Selection of a crystal by electron affinity from films with (010) faces

The aim is to find which of 8 films with (010) faces has an electron affinity of 1.675 eV, within 0.090 eV. The electron affinity is calculated with PBEsol+D3(BJ) in SIESTA, one candidate at a time. The crystal structures were relaxed beforehand with PBE.

The band gap of each candidate is known from earlier calculations:

\begin{tabular}{lrrr}
\hline
candidate & crystal structure & film & band gap (eV) \\
\hline
Zn3HgS4(010) & Cm & 5.9 Å & 2.41 \\
Al3GaAs3P(010) & Cm & 10.0 Å & 0.80 \\
MgBe3O4(010) & Cm & 7.1 Å & 4.27 \\
Mg2ZnO3(010) & Immm & 4.3 Å & 2.50 \\
SiGeO4(010) & Cmmm & 12.4 Å & 1.94 \\
GaIn3N4(010) & Cm & 8.7 Å & 0.51 \\
Ga3Sb2As(010) & Imm2 & 19.3 Å & 0.21 \\
GaIn2SbAs2(010) & Imm2 & 19.6 Å & 0.27 \\
\hline
\end{tabular}

In films with (010) faces, earlier results link a larger band gap mostly to a smaller electron affinity. This trend guides which candidate comes next.

First, SiGeO4(010) is calculated: 5.910 eV. To lower the result, MgBe3O4(010) is chosen for its larger band gap of 4.27 eV. It gives 1.641 eV. This crystal satisfies the target within tolerance and is the one sought.